### The band gap of WSeS (P-3m1) as a function of number of layers

Calculations with PBE+D3(BJ), run in GPAW, are used to locate the number of layers at which the band gap of WSeS (P-3m1) comes to 0.89 eV, with a tolerance of 0.02 eV. Calculations are available at 1, 2, 3 and 4 layers and at no other settings.

At 1 layer, the starting point, the result is 1.79 eV.

The first run was placed at one end of the range of settings, and its result came out too high. Only settings on one side are left to try, so the search moves to 2 layers, which gives 1.07 eV.

Still short of the target after a step in the correct direction, the search continues at 3 layers, which gives 0.89 eV.

This meets the target: at 3 layers, the value is 0.89 eV, after three runs in total.